Progress report: isotropic strain and the pressure of Pd (fcc)

I am looking for the isotropic strain at which the pressure of Pd (fcc) comes to −7.0 GPa (within 0.7 GPa), using PBE in the unnamed code. For this question I am limited to the settings -3, -2.5, -2, -1.5, -1, -0.5, +0.5, +1, +1.5, +2, +2.5 and +3 %, and I cannot place runs between them.

At −2.5 % I get 15.6 GPa. The value so far was too high. Since compressing the lattice raises the pressure, I moved to −1.5 %, on the side this points to, and obtained 8.5 GPa. Drawing a straight line through the last two results, I estimate the target at roughly +0.68 %. I ran the closest available setting, +0.5 %, and got −2.4 GPa. The linear estimate from the last two runs is about +1.34 %. At +1.5 %, the nearest setting I can use, the result is −6.6 GPa. This is within the tolerance, so I stopped the search after four runs.